A crystal with a given mean nearest-neighbour distance among crystals that contain strontium

Which of 10 crystals that contain strontium has a mean nearest-neighbour distance of 2.88 Å, within 0.03 Å? The mean nearest-neighbour distance is calculated with MS2 in VASP 6.6.1, one candidate at a time. Candidates with their known mean atomic mass:

\begin{tabular}{lr}
\hline
candidate & mean atomic mass (u) \\
\hline
SrPd2Sb2 (I4/mmm) & 108.80 \\
SrIr2 (cubic Laves) & 157.35 \\
SrMg2N2 (P-3m1) & 32.85 \\
SrH2 (fluorite) & 29.88 \\
Sr2TaAlO6 (Fm-3m) & 47.92 \\
Sr2HfTiO6 (C2/m) & 49.76 \\
SrHf2PbO6 (P4/mmm) & 74.78 \\
Sr2HfSnO6 (C2/m) & 56.84 \\
SrAu5 (P6/mmm) & 178.75 \\
Sr2NbAlO6 (Fm-3m) & 39.11 \\
\hline
\end{tabular}

The choice is guided by earlier results for crystals that contain strontium: a higher mean atomic mass mostly means a larger mean nearest-neighbour distance.

The first run, for SrH2, gives 2.54 Å. Below the target, so a higher mean atomic mass is needed: SrHf2PbO6, at 74.78 u, gives 2.22 Å. Against the rule of thumb, SrHf2PbO6 lands further from the target. Mean atomic mass alone does not decide, and the search goes on. Since the result falls short of the target, the next candidate has a higher mean atomic mass. We take SrAu5 (178.75 u) and find 2.87 Å. This is the crystal sought. The search took three runs.